The goal is the biaxial strain in the (0001) plane that brings the density of HgZnTe2 (R3m) to 6.680 g/cm³, within 0.020 g/cm³. We calculate with PET-MAD-S 1.6 in UPET. For this question, the data set offers runs at -1.2, 0, +1.2 and +2.4 % and nowhere else.

At 0 %, the first calculation yields 6.782 g/cm³. So far the result is too high. Because stretching a crystal usually lowers its density, the next run uses +2.4 % and obtains 6.575 g/cm³. From a linear estimate through the last two points, the target lies near +1.2 %. We take +1.2 %, the nearest setting, and get 6.678 g/cm³. This lies within the tolerance, so the search stops.

The following table records all runs from this section in the order they ran.

```
strain (%)  density (g/cm³)
0                     6.782
2.4                   6.575
1.2                   6.678
```